Here we search for the share of N replaced by P that gives MgZnSi2N4 (P2_1) a lattice parameter c of 7.39 Å, within 0.04 Å. Each run is a calculation with SevenNet-l3i5 in SevenNet. One practical point before we go on: calculations can be done only at 0, 37.5, 62.5, 75 and 100 %.

At 0 %, the first calculation gives 6.41 Å.

Here is what we know so far: the first run used the end of the range, and its value is too low. The remaining settings all lie on one side of it. Trying 62.5 % next, we get 7.38 Å. This result is within the tolerance, and we are done after two runs.